Finding a suitable ionisation energy among films that contain carbon

The question was which of 10 films that contain carbon would reach an ionisation energy of 5.4 eV, to within 0.1 eV. To answer it, the ionisation energy was calculated for one candidate after another with PBEsol, using GPAW. The table below lists the mean nearest-neighbour distance of each candidate, taken from earlier calculations.

```
candidate	crystal structure	film	mean nearest-neighbour distance (Å)
VAlC2(11-20)	R3m	4.9 Å	1.859
GePb3C2(11-20)	P3m1	7.8 Å	2.295
Si3SnC4(11-20)	P3m1	6.4 Å	1.850
LiC(010)	Immm	12.0 Å	1.721
Si3GeC2(100)	Imm2	8.0 Å	1.954
AlInTeC(11-20)	R3m	7.1 Å	2.202
CO2(0001)	P3_121	6.1 Å	1.316
Si2CN4(100)	Aea2	11.0 Å	1.486
Si3Ge2C(11-20)	P3m1	3.6 Å	2.083
Si2PbC3(11-20)	P3m1	6.6 Å	1.891
```

For films that contain carbon, earlier results had shown that a larger mean nearest-neighbour distance mostly went with a lower ionisation energy. The next candidate was chosen with this in mind. The search began with Si3GeC2(100). Its ionisation energy came out as 5.2 eV. This was too low, so a crystal with a smaller mean nearest-neighbour distance was chosen next: Si2PbC3(11-20), whose mean nearest-neighbour distance was 1.891 Å. It gave 5.1 eV. For Si2PbC3(11-20), the result went the wrong way, against the rule of thumb. The mean nearest-neighbour distance was therefore not the whole story, and the search continued. To bring the value up, a candidate with a smaller mean nearest-neighbour distance was needed. The choice was Si3SnC4(11-20), at 1.850 Å, and its result was 5.3 eV. This identified the crystal that had been sought, so no more candidates were checked.